# Finding the biaxial strain in the (001) plane that gives Si2GeC (Cm) a set density

Using PBEsol in VASP 6.6.1, we searched for the biaxial strain in the (001) plane giving a density of 3.923 g/cm³ for Si2GeC (Cm), to within 0.008 g/cm³. The search was limited to the settings for which runs were possible, namely -1.5, -0.75, 0, +0.75 and +1.5 %.

We started at 0 %, which gave 3.898 g/cm³. Because stretching a crystal usually lowers its density, and the value so far was too low, we moved to -1.5 %. It gave 3.971 g/cm³. From a straight line through the last two points, the target lay at about -0.51 %. The run at -0.75 %, the nearest setting, gave 3.937 g/cm³. No available setting reached the target of 3.923 g/cm³ within the tolerance. It lay between the results for the neighbouring settings -0.75 % and 0 %, of which -0.75 % was closer at 3.937 g/cm³. Drawing a straight line between the two gave about -0.48 %.